## HfTi2O5 (Cm): matching a target density of states near the Fermi level by adjusting the biaxial strain in the (001) plane

This search asks which biaxial strain in the (001) plane gives HfTi2O5 (Cm) a density of states near the Fermi level of 0.31 states/eV per atom, within 0.01 states/eV per atom. The calculations are done with r2SCAN in the unnamed code. Runs can be done at -2.4, -1.2, 0, +1.2 and +2.4 %, but not at any setting in between or beyond.

Our starting point is +2.4 %, which gives 0.40 states/eV per atom.

Starting at one end of the range gave a value above what we want. From here the search can only go one way, so we try 0 %. The result is 0.33 states/eV per atom.

Drawing a straight line through the last two points puts the target near -0.7 %, so we run at -1.2 %, the closest setting available, and get 0.31 states/eV per atom.

This result is close enough, so no further runs are needed.